**Finding the wanted maximum zone-centre phonon frequency without LO shift among crystals of space group R-3m**

We search 12 crystals of space group R-3m for a maximum zone-centre phonon frequency without LO shift of 318.5 cm⁻¹, with a tolerance of 20.0 cm⁻¹. Candidates are calculated one by one using SevenNet-0 in SevenNet. The mean atomic mass needs no new calculation. Its values for all candidates are:

| candidate | mean atomic mass (u) |
|---|---|
| LiAlF4 | 18.32 |
| Mg2GaIn3O8 | 42.20 |
| ZnBeS2 | 34.63 |
| V3Mo2 | 68.95 |
| Ba4ZnCdSn2 | 120.57 |
| Zr3HfO8 | 48.35 |
| CuSbSe2 | 85.81 |
| Sr3Ta2O8 | 57.90 |
| Zr2Ti2VN5 | 39.92 |
| Ge3Sn3N8 | 49.01 |
| Cs4TiGeCl12 | 59.86 |
| NiRuSi4 | 45.35 |

Earlier results for crystals of space group R-3m suggest a rule. Those with a higher mean atomic mass mostly show a lower maximum zone-centre phonon frequency without LO shift, and this steers the choice. The search begins with Zr3HfO8, which gives 600.3 cm⁻¹. We need a lower value and therefore a higher mean atomic mass. The next candidate, CuSbSe2 (85.81 u), yields 154.4 cm⁻¹. A straight line through the last two results puts the target at a mean atomic mass of about 72.02 u. Of those left, V3Mo2 comes nearest (68.95 u), and it gives 201.1 cm⁻¹. The value is too low. Sr3Ta2O8, with a lower mean atomic mass of 57.90 u, comes next and gives 868.0 cm⁻¹. Drawing a straight line through the last two results gives a mean atomic mass of about 67.00 u for the target. Next, then, is Cs4TiGeCl12 (59.86 u), with 328.8 cm⁻¹. The search ends with this crystal, which meets the target after five runs.